Among 11 crystals that contain hafnium, which one has a longitudinal speed of sound of 4.518 km/s, to within 0.090 km/s? Each candidate is calculated in turn with MACE-MPA-0, using MACE 0.3.16. The following table gives the known mean atomic mass for each candidate.

| candidate | mean atomic mass (u) |
|---|---|
| HfVSe4 (Pc) | 90.9 |
| HfTa2NbV2C4 (Pm) | 78.3 |
| Ba4HfNb3O12 (Im-3m) | 59.9 |
| ZrHf2CN2 (I4mm) | 81.4 |
| ZrHf3Al12 (Amm2) | 59.4 |
| KLaHfO4 (P4/nmm) | 60.1 |
| HfTi2CN2 (P3m1) | 52.4 |
| HfGeO4 (R-3m) | 52.5 |
| Zr4HfSe10 (R-3m) | 88.9 |
| HfNbCN (P3m1) | 74.4 |
| Zr3Hf2O10 (I4/mmm) | 52.7 |

In earlier results for crystals that contain hafnium, crystals with a higher mean atomic mass have usually had a lower longitudinal speed of sound. The search makes use of this trend. For ZrHf2CN2, the first candidate, the calculated longitudinal speed of sound is 6.679 km/s. The result is above the target, so we move to a crystal with a higher mean atomic mass. We choose HfVSe4 (90.9 u), which gives 3.207 km/s. A linear estimate from the last two results suggests a mean atomic mass of about 87.3 u. Among those left, Zr4HfSe10 is nearest, with 88.9 u. Its result is 4.528 km/s. As this falls within the tolerance, the search ends with this crystal, after three runs in total.